## Selecting a crystal by elastic constant C12 from a set of crystals with the bcc structure

Which of 9 crystals with the bcc structure has an elastic constant C12 of 147.64 GPa, to within 6.00 GPa? We calculate the elastic constant C12 for one candidate at a time, using r2SCAN in the unnamed plane-wave code. We start from what earlier calculations have already established, namely the mean nearest-neighbour distance of each candidate, given in the table that follows.

| candidate | mean nearest-neighbour distance (Å) |
|---|---|
| Ag | 2.8279 |
| Ti | 2.8168 |
| Sr | 4.1658 |
| Ru | 2.6254 |
| Li | 3.0124 |
| Na | 3.6571 |
| Cu | 2.4610 |
| Ba | 4.3880 |
| Cr | 2.4502 |

For crystals with the bcc structure, earlier results indicate that mean nearest-neighbour distance and elastic constant C12 mostly run against each other. A larger mean nearest-neighbour distance tends to mean a smaller value of elastic constant C12, and we let this steer the search. The first candidate is Li, and its elastic constant C12 comes out as 12.53 GPa. We are below the target and therefore move to a smaller mean nearest-neighbour distance. For Cr, at 2.4502 Å, we find 147.59 GPa. With this result the search ends, since the crystal matches the target of 147.64 GPa.